**InN (wurtzite): reaching a target density by varying the biaxial strain in the (0001) plane**

Which biaxial strain in the (0001) plane gives InN (wurtzite) a density of 6.36 g/cm³? A result within 0.01 g/cm³ counts as a hit. Runs are made with PET-OMat-S in UPET 0.3.1. Only a fixed set of settings is available. These are 0, +1.2, +2.4 and +3.6 %.

A first run at +1.2 % gives 6.55 g/cm³. So far the result is too high. Since stretching a crystal usually lowers its density, we move to +2.4 %. The result is 6.45 g/cm³.

A linear estimate from the last two runs points to about +3.5 %. We take the nearest setting, +3.6 %. The result is 6.36 g/cm³. The search ends here. At +3.6 % the value is 6.36 g/cm³, which meets the target of 6.36 g/cm³. It took three runs.